Tuning the mean nearest-neighbour distance of Ba (bcc) by pressure

At what pressure does Ba (bcc) have a mean nearest-neighbour distance of 3.80 Å, within 0.02 Å? PET-OMAD-S runs in UPET are used to find out. Runs are possible only at 0, 1.5, 3, 4.5 and 6 GPa.

Run one: 0 GPa, giving 4.23 Å.

Current value: too high. It is known that pressure usually brings the atoms closer together. Accordingly, 1.5 GPa comes next and gives 4.02 Å.

Drawing a straight line through the last two results puts the target at about 3.1 GPa. The run at 3 GPa, the nearest setting, gives 3.87 Å.

Right direction, too short a step. Moving on to 4.5 GPa gives 3.75 Å.

Between 3 GPa and 4.5 GPa, two neighbouring settings, the result passes 3.80 Å. Neither is close enough. 4.5 GPa is nearest, with 3.75 Å. By a straight line, the target would be reached at about 3.9 GPa.